# Search over share of Si replaced by Ge for a wanted volume per atom of Al8Si3C3 (Cm)

It was to be found at which share of Si replaced by Ge the volume per atom of Al8Si3C3 (Cm) comes to 15.88 Å³, within 0.02 Å³. For this, calculations were run with PET-MAD-S 1.6 in UPET. The answer has to be looked for among 0, 33.3, 66.7 and 100 %, since runs are possible at these settings only.

At 100 %, the first run gave 16.10 Å³.

Since the first run already used an extreme setting and its value came out too high, the search could only continue in one direction. The next run was made at 33.3 %, which gave 15.87 Å³.

The tolerance is met by this value, so the search was concluded.